# Finding the strain along [110] under uniaxial stress that gives Ba2ZrTiO6 (P4/mmm) a chosen density

For Ba2ZrTiO6 (P4/mmm), I searched for the strain along [110] under uniaxial stress that gives a density of 6.106 g/cm³ within 0.010 g/cm³, using calculations with PET-OMat-S+D3(BJ) in UPET. My calculations are limited to the settings -1.5, 0, +1.5 and +3 %.

I started at 0 % and got 6.075 g/cm³.

Because stretching a crystal usually lowers its density, and my value was too low, I tried -1.5 % next and obtained 6.123 g/cm³.

My search ended without a suitable setting. The target of 6.106 g/cm³ falls between the results of -1.5 % and 0 %, and since these are neighbours, there is nothing in between to try. The closest result is 6.123 g/cm³, for -1.5 %. Interpolating linearly, I would expect the target at about -1.0 %.